The aim is to find which of 14 crystals of space group P2/m has a mean nearest-neighbour distance of 2.4128 Å, to within 0.0200 Å. The mean nearest-neighbour distance is calculated with r2SCAN+D3(BJ) in VASP, one candidate at a time. For every candidate, the mean atomic mass is known in advance:

```
candidate,mean atomic mass (u)
VPtTe4,126
HfPtTe2Se2,131
ZrNbTe2S2,84
Sb4Te3Se3,111
BiSbTe3,143
TaPtTe4,148
NbPtTe4,133
TiSeS,53
ZrHf2TaSe8,105
HfSeS,97
Pt2Se3S,110
PtSnS4,74
TaPtSe4,115
ZrTiSe4,76
```

The choice is guided by earlier results for crystals of space group P2/m: within that group, those with a higher mean atomic mass mostly show a larger mean nearest-neighbour distance.

1. First, ZrNbTe2S2 is calculated, giving a mean nearest-neighbour distance of 2.6090 Å.
2. The result is above the target, which points to a crystal with a lower mean atomic mass. PtSnS4, whose mean atomic mass is 74 u, gives 2.4222 Å.

This crystal matches the target within the tolerance and is the one sought.